**Selection of a crystal from crystals that contain aluminium for a set band gap**

Among 11 crystals that contain aluminium, a crystal with a band gap of 1.89 eV, to within 0.07 eV, was sought. Candidates were calculated one after another with LDA, using GPAW 26.7.0. The crystal structures had been relaxed beforehand with r2SCAN.

The candidates are listed below together with their mean atomic mass, which was known in advance.

```
candidate,structure,mean atomic mass (u)
Ti6AlNi,Pm-3,46.6
Y2Sc2AlN5,C2/m,36.5
AlIn3Sb2P2,C2,84.6
YAlN2,P3m1,36.0
Y2Sc4AlIn3N10,C2,43.5
Al5CoNi3Cu,P4mm,43.3
Al2TeS,Fmmm,53.4
AlAgTeS,C2,73.6
Al3Ga2InN6,Pm,34.9
Al6Ni2CuPt3,Cmmm,77.3
AlBiO3,I4/mcm,56.8
```

Earlier results for crystals that contain aluminium showed that those with a higher mean atomic mass mostly had a smaller band gap, and this guided the choice of candidates. The search began with AlBiO3, which gave a band gap of 1.49 eV. The value lay below the target, so the search moved to a lower mean atomic mass. For Y2Sc4AlIn3N10, with 43.5 u, the calculation gave 1.17 eV. Against the expected tendency, Y2Sc4AlIn3N10 gave a value further from the target, so the mean atomic mass could not account for everything. To raise the result, a candidate with a lower mean atomic mass was selected, namely Al3Ga2InN6 (34.9 u). It gave 1.93 eV. This crystal satisfied the requirement of 1.89 eV, and the search closed after three runs.